For ZnCd2S3 (Imm2), we search for the pressure that brings the lattice parameter a to 4.02 Å. A result within 0.01 Å counts as a match. The method is PBE, and the program is the unnamed code. The runs are limited to 0, 1.5, 3 and 6 GPa.

We begin with a run at 0 GPa. It gives 4.05 Å. The result was too high, so the setting had to change. From physics, pressure usually shortens the lattice parameters. This points to 3 GPa, which gave 3.99 Å. A linear estimate from the last two runs gives about 1.5 GPa. The closest setting we have is 1.5 GPa. The run there gives 4.02 Å. This result is within the tolerance. The search took three runs in total.

The table below lists all runs in the order they were made.

```json
[
  {"pressure (GPa)": 0, "a (Å)": 4.05},
  {"pressure (GPa)": 3, "a (Å)": 3.99},
  {"pressure (GPa)": 1.5, "a (Å)": 4.02}
]
```